Target effective hole mass within a set of crystals of space group P4mm that contain oxygen

Which of 9 crystals of space group P4mm that contain oxygen has an effective hole mass of 1.31 mₑ, within 0.02 mₑ? We calculate the effective hole mass for one candidate at a time, with LDA in CP2K.

Earlier calculations have already provided the band gap of every candidate:

| candidate | band gap (eV) |
|---|---|
| ZrTiSn2O6 | 0.93 |
| ZrSnO3 | 1.25 |
| ZnSn3O4 | 0.87 |
| PbZrO3 | 1.96 |
| ZrTiGe2O6 | 1.33 |
| ZrTiPb2O6 | 1.62 |
| MgSn5O6 | 0.34 |
| PbTiO3 | 1.52 |
| SnPbO3 | 1.14 |

Earlier results show that for crystals of space group P4mm that contain oxygen the band gap and the effective hole mass mostly move in opposite directions: a larger band gap, a smaller effective hole mass. The choice follows this rule.

Starting with PbZrO3, we obtain an effective hole mass of 0.53 mₑ.

Too low. We move to a smaller band gap and take ZnSn3O4 (0.87 eV), which gives 0.87 mₑ.

The value falls short, so we choose a smaller band gap. MgSn5O6, with 0.34 eV, gives 1.31 mₑ.

The target of 1.31 mₑ is met, and the search ends with this crystal.